**Finding the biaxial strain in the (100) plane that gives Fe2CoNi (P4/mmm) a set strain normal to the plane**

The biaxial strain in the (100) plane is sought at which the strain normal to the plane of Fe2CoNi (P4/mmm) comes to 1.96 % (tolerance 0.20 %). Method: MEAM in LAMMPS 22 Jul 2025. The available settings are -1, -0.5, +0.5 and +1 %, and no others.

Start at -0.5 %, which gives 0.91 %. So far the value is too low, and a crystal that is stretched in a plane usually gets thinner across it. This points to -1 %, giving 1.84 %. This is within the tolerance of the target, so the search ends.